The target is a mean nearest-neighbour distance of 2.654 Å ± 0.004 Å for TiSi (Cmmm). The required biaxial strain in the (010) plane is found from PBEsol runs in VASP. The accessible settings are restricted to -1.6, -0.8, 0, +0.8 and +1.6 %.

A first calculation at 0 % yields 2.623 Å. With the value too low, the next step follows from physics: stretching a crystal usually moves its atoms apart. Hence +0.8 %, giving 2.644 Å.

The direction is right, the step too small. At +1.6 %, further on, the result is 2.665 Å. The neighbouring settings +0.8 % and +1.6 % bracket the target of 2.654 Å, but neither result is within tolerance. The closest is +0.8 %, with 2.644 Å. Linear interpolation between the two reaches the target at about +1.18 %.